The aim is to establish, by PBEsol calculations in the unnamed plane-wave code, the biaxial strain in the (010) plane at which the minimum direct gap of Li2PNO2 (Cmc2_1) equals 5.661 eV to within 0.020 eV. Only the settings 0, +1, +2 and +3 % are available for calculation.

At 0 % the result is 5.778 eV. Because the first setting was at the edge of the range and its value was too high, the remaining settings all lie in one direction. +2 % follows and returns 5.557 eV. The last two runs, joined by a straight line, point to about +1.1 %. The run at +1 %, the nearest available, gives 5.671 eV. This is within tolerance of the target, so the search ends after three runs.